**Searching crystals of space group R-3 for a chosen elastic constant C12**

Here we look for a crystal with an elastic constant C12 of 120.3 GPa, within 4.0 GPa, among 11 crystals of space group R-3. One candidate at a time is calculated with PBE using the unnamed plane-wave code.

Before we start, let's look at the formation energy of each candidate, as found in earlier calculations.

| candidate | formation energy (eV/atom) |
|---|---|
| La2FeBiO6 | -2.222 |
| VMnB2O6 | -2.154 |
| HfCoO3 | -2.204 |
| PdPtF6 | -1.221 |
| Li2NbBiO6 | -1.857 |
| LiBiO3 | -1.177 |
| MgTiO3 | -2.953 |
| Al2O3 | -2.918 |
| HfNiO3 | -2.208 |
| NaNbO3 | -2.519 |
| Na2TaAsO6 | -1.979 |

Earlier results for crystals of space group R-3 show that those with a higher formation energy mostly have a lower elastic constant C12. We can use this to guide the choice.

1. We begin with MgTiO3. Its calculated elastic constant C12 is 131.2 GPa.
2. The value lies above the target. A crystal with a higher formation energy is therefore next: Al2O3, whose formation energy is -2.918 eV/atom. It gives 122.3 GPa.

That value is close enough to the target of 120.3 GPa, and this crystal is the one the search was after. It took two runs.